To find the pressure that gives Ga2In4Sb3As3 (Amm2) a change in volume per atom of -2.797 % (within 0.300 %), I ran UPET with PET-MAD-S 1.6 at several settings. Keep in mind that the settings are limited to 1.5, 3, 4.5 and 6 GPa.

I began with a run at 6 GPa. It came out at -9.468 %.
Since the first setting sits at the edge of the range and fell short, only one direction is open. I ran 4.5 GPa next. The result is -7.513 %.
A straight line through the last two runs reaches the target at about 0.9 GPa. The nearest available setting is 1.5 GPa. It gave -2.853 %.
This lies within the tolerance of the target. The search took three runs.